The search is for a crystal among 9 crystals of space group I-4m2 that contain oxygen whose effective hole mass is 0.63 mₑ within 0.08 mₑ. Calculations with PBEsol in VASP are done for one candidate at a time. Earlier calculations provide minimum direct gap for all candidates, as summarised below.

| candidate | minimum direct gap (eV) |
|---|---|
| Cd5S4O | 0.6 |
| MgZn2O3 | 1.4 |
| LiLaNb2O7 | 1.8 |
| NbAlSi2O8 | 3.6 |
| LaV2BiO8 | 3.2 |
| Sc3Ti2N3O4 | 0.4 |
| TaSbO4 | 1.9 |
| YNbSi2O8 | 2.9 |
| NbAlO4 | 1.9 |

Previous results on crystals of space group I-4m2 that contain oxygen were used as a guide. For these, a larger minimum direct gap has mostly been accompanied by a larger effective hole mass.

1. The first candidate is LaV2BiO8, for which an effective hole mass of 1.54 mₑ is obtained.
2. To bring the result down, TaSbO4 was tried, having a smaller minimum direct gap of 1.9 eV. It gives 0.59 mₑ.

This crystal meets the tolerance and is the one that was looked for.